Which of 10 crystals of space group R3 that contain silicon reaches a net spin moment per atom of 0.230 μB, within 0.010 μB? To answer this, I computed the net spin moment per atom of one candidate at a time with PBE in VASP 6.6.1. The following table gives the previously calculated mean nearest-neighbour distance for each candidate.

```
candidate   mean nearest-neighbour distance (Å)
Fe4Si3Sn                                  2.345
Cr3FeSi4                                  2.306
Fe4Si3Ge                                  2.304
Mn3FeSi4                                  2.276
Co3RuSi4                                  2.324
Ti3FeSi4                                  2.470
Co3RuSi3Ge                                2.347
FeCo3Si3Ge                                2.322
Al3Co4Si                                  2.340
Mn3CoSi4                                  2.282
```

For crystals of space group R3 that contain silicon, previous results indicate that the net spin moment per atom is mostly smaller when the mean nearest-neighbour distance is larger. This guided my selection.

My first calculation was for FeCo3Si3Ge, giving 0.129 μB. Since the result is below the target, the next candidate was Mn3CoSi4, with a smaller mean nearest-neighbour distance of 2.282 Å. This gave 0.227 μB. This matches the target of 0.230 μB within the tolerance, so the search ended here after two runs.